Among 8 crystals of space group R3m that contain selenium, one with a formation energy of -0.484 eV/atom within 0.010 eV/atom is sought. PET-OMAD-S+D3(BJ) calculations in UPET 0.3.1, one candidate at a time. From previous calculations, the candidates have the following volumes per atom:

| candidate | volume per atom (Å³) |
|---|---|
| Bi2Sb2Te2Se3S | 26.775 |
| Zn5Te2Se2S | 23.107 |
| Cd2SeS | 25.588 |
| Zn4PbSe5 | 23.963 |
| BiSb3Te2Se4 | 26.837 |
| Cd5Te2Se2S | 28.736 |
| Hg5Te2Se2S | 29.277 |
| BiSbSe3 | 25.682 |

In earlier results for crystals of space group R3m that contain selenium, volumes per atom and formation energies mostly rise together: a larger volume per atom usually means a higher formation energy. This guides the choice. BiSb3Te2Se4 first. Its formation energy comes out as -0.249 eV/atom. The value is above the target, so the next candidate has a smaller volume per atom. This is Zn4PbSe5 (23.963 Å³), which gives -0.491 eV/atom. This crystal is the one looked for, and the search ends here.